The aim is to find the biaxial strain in the (10-10) plane at which the minimum direct gap of LiNbO3 (R3c) reaches 5.31 eV, within 0.01 eV, using HSE06@PBE calculations in GPAW. These results rest on structures relaxed earlier with PBEsol. The available settings are 0, +0.8, +1.6 and +2.4 %, and runs at settings in between are not possible.

The search begins at +1.6 %, which gives 5.35 eV. As the value is above the target and the direction is not yet known, a run at 0 % follows. The result is 5.48 eV. Using a straight line through the two latest results gives about +2.09 %, and the run at +2.4 %, the nearest setting, gives 5.31 eV. Being within the tolerance, this result concludes the search.

The table below lists every run described above, in the order in which it was made.

| strain (%) | minimum direct gap (eV) |
|---|---|
| 1.6 | 5.35 |
| 0 | 5.48 |
| 2.4 | 5.31 |